# Searching crystals of space group P-6m2 for a given longitudinal speed of sound

One candidate at a time, PBEsol calculations in the unnamed code give the longitudinal speed of sound of 10 crystals of space group P-6m2 until one reaches 7.164 km/s, within 0.080 km/s. Known in advance, the mean atomic mass of each candidate is listed below:

| candidate | mean atomic mass (u) |
|---|---|
| Zr3MoN4 | 53 |
| VMo3N4 | 49 |
| HfMo3N4 | 65 |
| Mo2SbP | 86 |
| TaNbCN | 75 |
| W2SiGe | 117 |
| TaMoC2 | 75 |
| LaScO3 | 46 |
| Cu6RhIr | 85 |
| Ta3WN4 | 98 |

Earlier results for crystals of space group P-6m2 show that a higher mean atomic mass mostly goes with a lower longitudinal speed of sound. This guides the choice. Starting with Mo2SbP gives 6.177 km/s. Below target, so TaNbCN is chosen for its lower mean atomic mass of 75 u. It yields 7.110 km/s. This is the crystal that was looked for.